We search 9 crystals that contain germanium for one with a minimum direct gap of 1.2 eV, allowing 0.1 eV either way. Each candidate is calculated on its own, with r2SCAN in VASP. A different method, rev-vdW-DF2, was used earlier to relax the crystal structures.

Before we start, the table shows the known mean atomic mass of every candidate.

| candidate | mean atomic mass (u) |
|---|---|
| GeSnSe2 (Pmc2_1) | 87.3 |
| GeBiSbSe4 (Cm) | 102.8 |
| HfZnGe2O5 (P3m1) | 52.1 |
| Sc2Ge2Te5 (P-3m1) | 97.0 |
| Sc2Ge2O5 (P-3m1) | 35.0 |
| GePb7O8 (Cm) | 103.2 |
| ScGe2SbTe5 (P3m1) | 105.6 |
| Mg2GeSnO4 (Cm) | 38.0 |
| GeSb2Te4 (R-3m) | 118.1 |

Earlier results tell us something useful about crystals that contain germanium: when the mean atomic mass is higher, the minimum direct gap is mostly smaller. This guides which candidate we pick.

1. We start with Sc2Ge2Te5. Its minimum direct gap comes out as 0.7 eV.
2. Too low. So we look for a lower mean atomic mass and choose HfZnGe2O5, at 52.1 u. Its result is 0.4 eV.
3. The value for HfZnGe2O5 went the wrong way, even though its mean atomic mass suggested otherwise. So the mean atomic mass is not all that counts, and we continue. To bring the value up, we go to a crystal with a lower mean atomic mass: Sc2Ge2O5, at 35.0 u. This gives 1.2 eV.

This crystal meets the target of 1.2 eV, so no more candidates need to be checked. In total the search took three runs.